Transverse strain of ZrCdO3 (R3c) as a function of strain along [1-100] under uniaxial stress

The question addressed here is at which strain along [1-100] under uniaxial stress the transverse strain of ZrCdO3 (R3c) comes to -0.60 %, allowing a deviation of 0.10 %. Calculations with PBEsol, run in Quantum ESPRESSO 7.5, are used to answer it. Calculations in this data set can be run only at -3, -1.5, +1.5 and +3 %, and no intermediate settings are available.

The initial run is made at -1.5 % and gives 0.57 %. The value so far was too high, and since a crystal that is stretched in one direction usually shrinks across it, the search moved to +3 %, which gave -1.11 %. A linear estimate from the last two runs places the target near +1.6 %, so the next run is made at the nearest available setting, +1.5 %. It yields -0.56 %. As this lies within the tolerance of the target, the search ended at this point.